**AuPd (R-3m): finding the biaxial strain in the (0001) plane for a given density**

The task is to find the biaxial strain in the (0001) plane at which AuPd (R-3m) has a density of 15.467 g/cm³, within 0.020 g/cm³. The runs use PET-MAD-S 1.6 in UPET 0.3.1. The calculations can be done at 0, +0.8, +1.6 and +2.4 % and at no other setting.

A first calculation at +2.4 % yields 15.116 g/cm³.

Because stretching a crystal usually lowers its density and the current value is too low, the next setting to try is +0.8 %. This yields 15.342 g/cm³.

By a linear estimate the target lies near −0.08 %. The nearest setting available is 0 %. Result: 15.454 g/cm³.

The target was 15.467 g/cm³. This result is within the tolerance, so the search ends.